**The biaxial strain in the (111) plane that gives Nb3Pt (Pm-3n) a chosen density**

This entry finds the biaxial strain in the (111) plane at which the density of Nb3Pt (Pm-3n) reaches 11.240 g/cm³, within 0.030 g/cm³. Calculations with r2SCAN in VASP supply each value. Only the settings -3, -1.5, 0, +1.5 and +3 % are available for this search.

The first run, at -1.5 %, gives 11.549 g/cm³. So far the result is too high, and stretching a crystal usually lowers its density. The next run therefore uses +1.5 % and yields 11.245 g/cm³. This meets the target of 11.240 g/cm³ within the tolerance, so no further run follows.